Here we search among 10 crystals of three elements for one with a formation energy of −0.404 eV/atom, within 0.050 eV/atom. Each candidate is calculated in turn with r2SCAN+D3(BJ)-ATM+SOC in the unnamed plane-wave code. Earlier calculations provide the volume per atom of every candidate. We collect them in the following table.

```
candidate,volume per atom (Å³)
GaHgS2 (P-6m2),25.07
In2GeTe (I-42d),32.32
Nb4CN2 (I-4m2),12.05
Ti4CN2 (I-4m2),10.91
GaTlS2 (P-6m2),24.57
Zr4CN2 (I-4m2),14.11
YAuGe (P6_3mc),20.60
W3MoS8 (P-6m2),18.18
Pt3SnS8 (P-3m1),20.16
Zn5CdTe6 (P31m),29.20
```

Among crystals of three elements, a larger volume per atom has mostly gone together with a higher formation energy in earlier results. This helps us decide which candidate to try. Starting with W3MoS8, we get −0.995 eV/atom. Too low, so we move to a larger volume per atom and try Zn5CdTe6 (29.20 Å³). Its result is −0.524 eV/atom. A linear estimate from the last two results places the target near a volume per atom of 32.01 Å³. The closest remaining candidate is In2GeTe, at 32.32 Å³, which gives −0.224 eV/atom. After three runs, the search stops without finding the crystal. The rule behind the search places its volume per atom between 29.20 Å³ and 32.32 Å³, and no candidate left untried has a value there. The nearest we came was Zn5CdTe6, with −0.524 eV/atom.